**Finding the biaxial strain in the (001) plane that gives SiGe3O8 (Cmmm) a chosen minimum direct gap**

For SiGe3O8 (Cmmm), the task is to find the biaxial strain in the (001) plane at which the minimum direct gap equals 1.961 eV to within 0.008 eV. The runs below are PBEsol+D3(BJ) calculations done in GPAW 26.7.0. The structures used here come from an earlier relaxation with r2SCAN, not with the method of the present calculations. The set of allowed settings is limited to 0, +0.5, +1 and +1.5 %.

At 0 %, the first run gives a value of 2.116 eV.
The first run was made at an extreme setting, and the result was above the target. This leaves settings on one side only. We therefore try +1 % next and obtain 2.008 eV.
A straight line through the last two runs reaches the target at about +1.44 %. The nearest available setting is +1.5 %, which gives 1.961 eV.
With this result close enough to 1.961 eV, the search ends after three runs.